Finding the pressure that gives AuBiCl4 (Cmmm) a target band gap

Calculations with PBE+D3(BJ) in Quantum ESPRESSO 7.5 are used to find out at which pressure the band gap of AuBiCl4 (Cmmm) equals 0.995 eV, to within 0.010 eV. Runs are available only at the following settings: 0, 1.5, 3 and 6 GPa.

The search starts at 0 GPa, where the result is 0.841 eV. The first run used the setting at one end of the available range, and its result was too low. Only settings on one side of it remain, so the next run uses 3 GPa, which gives 0.998 eV. This result is within the tolerance, so the search ends here. If the results are interpolated, the setting for exactly 0.995 eV comes out at about 2.94 GPa.